**Screening of crystals that contain aluminium for a chosen density**

Which of 12 crystals that contain aluminium has a density of 6.4 g/cm³, within 0.1 g/cm³? To answer this, the density was calculated for one candidate at a time with PET-MAD-S 1.6 in UPET. Each candidate's mean atomic mass, known before the search, is shown below.

| candidate | structure | mean atomic mass (u) |
|---|---|---|
| Sc4AlGa2BN8 | P1 | 29.3 |
| ZnAlInS4 | R3m | 47.9 |
| Al3Cu | I4/mmm | 36.1 |
| CaLiAlP2 | Pmmm | 27.2 |
| AlGa2In3Sb4P2 | C2 | 88.3 |
| Al6GaAs6P | Imm2 | 50.9 |
| Al3Ga2InN6 | P31m | 34.9 |
| Al2In4As3N3 | P3m1 | 65.0 |
| AlCuW2O8 | C2/c | 48.9 |
| YAlIn2 | P4/mmm | 86.4 |
| AlInBAs3 | Cm | 62.9 |
| BaAlGeF | P4/nmm | 64.0 |

Earlier results for crystals that contain aluminium show that those with a higher mean atomic mass mostly have a higher density. This trend guided the choice of candidates.

First in line is BaAlGeF, yielding 4.8 g/cm³. Since the value is below the target, the next choice is YAlIn2, whose mean atomic mass is higher at 86.4 u. The result is 6.3 g/cm³. Hence this crystal is the one being looked for, and no further candidates need to be examined.